## Searching among films with (110) faces for a target ionisation energy

We want a crystal with an ionisation energy of 4.73 eV, within 0.20 eV, from a list of 16 films with (110) faces. Method: HSE06@PBE, program: GPAW, one candidate per run. The crystal structures were relaxed beforehand with PBE. From earlier calculations we already know the band gap for every candidate. Here they are:

```
candidate,crystal structure,film,band gap (eV)
MgTe(110),zinc blende,11.5 Å,3.2
Cd2TeS(110),–,"9 Å, S at the surface",1.6
Na2S(110),antifluorite,11.6 Å,3.1
Mg2ZnCdO4(110),P4mm,8.9 Å,2.5
RbAu(110),CsCl type,14.8 Å,1.0
Al2O3(110),C2/m,5.7 Å,5.7
MgSe(110),rock salt,3.9 Å,2.6
SiGe(110),zinc blende,"11.9 Å, H-capped",1.6
Cs2SnI4Br2(110),Imm2,6.9 Å,1.7
LiSi2N3(110),Cmc2_1,9.2 Å,4.9
BaTe(110),rock salt,7.5 Å,1.6
Pb2SeS(110),P4/mmm,12.2 Å,1.6
TaBiO4(110),I4_1/amd,10.6 Å,4.4
SiSn(110),zinc blende,"4.3 Å, H-capped",2.6
Si2N2O(110),Cmc2_1,14.2 Å,5.2
Na4H3F(110),P4/mmm,7.2 Å,4.3
```

Among films with (110) faces, a larger band gap mostly goes with a higher ionisation energy in earlier results. We use that to guide the choice.

First candidate: LiSi2N3(110), with an ionisation energy of 6.42 eV. Too high, so we chose MgTe(110), with a smaller band gap of 3.2 eV. It gives 6.27 eV. The last result is above the target, so the search moves to a smaller band gap. SiGe(110), with 1.6 eV, gives 4.83 eV. This one fits 4.73 eV within the tolerance, so the search ends here after three runs.